At which pressure does Ca2ZrHfS6 (R3) attain a mean nearest-neighbour distance of 2.565 Å, within 0.003 Å? PBE calculations in GPAW address this. We considered exclusively the values 0, 2, 4 and 8 GPa.

The first run, at 0 GPa, gives 2.604 Å.

The value so far is too high. Since pressure usually brings the atoms closer together, the next run uses 4 GPa and gives 2.567 Å. Agreement with the target of 2.565 Å is within the tolerance, which concludes the search after two runs.